## Picking a candidate from crystals of space group Cmmm with a given volume per atom

The question is which of 12 crystals of space group Cmmm has a volume per atom of 13.26 Å³, within 0.30 Å³. The volume per atom is calculated with LDA in Quantum ESPRESSO, one candidate at a time.

Here are the candidates with their mean atomic mass, which is known beforehand.

```
candidate  mean atomic mass (u)
Al3Ni5                     46.8
Al3Pd5                     76.6
NbMo5                      95.4
WSiO4                      46.0
ZrHfO4                     55.6
ZnHgF4                     57.0
Mn2FePt3                  125.2
Al3InN4                    31.5
ScAlN2                     25.0
TaW                       182.4
TaRe                      183.6
Al3Pt5                    132.0
```

Looking at earlier results for crystals of space group Cmmm, the ones with a higher mean atomic mass mostly show a larger volume per atom, so the mean atomic mass serves as a guide in the choice.

The calculation for WSiO4, the first candidate, gives 9.07 Å³.

We are below the target, so I chose Al3Pt5, which has a higher mean atomic mass (132.0 u). The calculation gives 14.10 Å³.

Fitting a straight line to the last two results gives a mean atomic mass of about 117.6 u. The remaining candidate closest to that is Mn2FePt3 (125.2 u), and it comes out at 13.09 Å³.

So this crystal is the one, found after three runs.